### Finding the share of B replaced by Al that gives BN (zinc blende) the wanted heat capacity at 300 K

For BN (zinc blende), the task is to tune the share of B replaced by Al until the heat capacity at 300 K is 15.11 J/(K·mol of atoms) to within 0.40 J/(K·mol of atoms). The calculations were done with PBEsol in Quantum ESPRESSO. Only 0, 25, 50, 75 and 100 % are available as settings for the runs, so intermediate values can't be checked directly.

At 75 %, the first calculation comes out at 14.33 J/(K·mol of atoms).

That falls short of the target. To find the direction, the second run is at 25 %, giving 11.01 J/(K·mol of atoms).

That went the wrong way, so the next setting is 100 %, on the opposite side. It comes out at 15.29 J/(K·mol of atoms).

This one is inside the tolerance, which ends the search.

Here is the complete set of runs in the order they were made:

```
share replaced (%)  isobaric heat capacity at 300 K (J/(K·mol of atoms))
75                                                                 14.33
25                                                                 11.01
100                                                                15.29
```